Using UPET 0.3.1 with PET-OMAD-S, I looked for the biaxial strain in the (001) plane at which the strain normal to the plane of MgS (rock salt) came to 0.521 %, allowing a deviation of 0.100 %. The set of settings open to calculation was -2, -1, +1 and +2 %, and nothing else.

I started at +2 %, which gave −0.980 %. With the result too low, I used the fact that a crystal that is stretched in a plane usually gets thinner across it to pick the side of the next step. −1 % gave 0.482 %. That matched the target of 0.521 % within the tolerance, so I stopped.